The aim was a volume per atom of 12.349 Å³ for MnCoNiPt (Pmm2), with a tolerance of 0.010 Å³, reached by varying the biaxial strain in the (100) plane. All runs were done in VASP at the PBEsol level. Runs were available for -0.5, 0, +0.5 and +1 %, and only for these.

The search began at 0 %, which gave 12.261 Å³.

It is known that stretching a crystal usually gives it more volume. With the value too low, +1 % was chosen next and gave 12.435 Å³.

A linear estimate from the last two runs put the target at about +0.51 %. The run was made at +0.5 %, the closest setting available, and gave 12.347 Å³.

This was within the tolerance, and the search ended after three runs.

The following table records every run in the order it was made.

| strain (%) | volume per atom (Å³) |
|---|---|
| 0 | 12.261 |
| 1 | 12.435 |
| 0.5 | 12.347 |